# Tuning the transverse strain of AlIn2N3 (P-3m1) by strain along [0001] under uniaxial stress

I want to know at what strain along [0001] under uniaxial stress the transverse strain of AlIn2N3 (P-3m1) comes to 0.26 %, within 0.05 %, and I determine this from PBEsol calculations run in VASP 6.6.1. Only the following settings can be run: -2.4, -1.2, +1.2 and +2.4 %.

Starting point: +2.4 %, with a result of −0.42 %. It is known that a crystal that is stretched in one direction usually shrinks across it. The value I have is too low, so I stepped to −1.2 % on the appropriate side and obtained 0.24 %. This is close enough to the target of 0.26 %, and the search ends after two runs.